The aim is to find a crystal among 15 crystals of two elements whose Debye temperature is 186.47 K, accurate to 10.00 K. Candidates are run one at a time with PBE+D3(BJ) in the unnamed plane-wave code.

The mean nearest-neighbour distance of each candidate is already known from earlier calculations and is listed below.

```
candidate,mean nearest-neighbour distance (Å)
CdSe (rock salt),2.83
CdSe (NiAs type),2.84
PtSn2 (P-3m1),2.71
CdSe (wurtzite),2.65
ZrTe2 (Pa-3),2.90
Ge3As4 (P-43m),2.48
RuSe2 (Pa-3),2.47
PtPb2 (P-3m1),2.80
PdRu3 (Cu3Au type),2.69
PtSe2 (Pa-3),2.54
HgSe (wurtzite),2.67
Si3As4 (P-43m),2.40
ZnO (zinc blende),1.98
FeSe2 (Pnnm),2.34
ZnO (P4_2/mnm),1.95
```

In earlier work on crystals of two elements, the Debye temperature has generally been lower where the mean nearest-neighbour distance is larger, so we pick candidates with that in mind.

1. We start with FeSe2, which gives 481.17 K.
2. Too high, then, so we look for a larger mean nearest-neighbour distance and pick ZrTe2 (2.90 Å). The result is 190.55 K.

That makes this the crystal we were after, and the search is complete.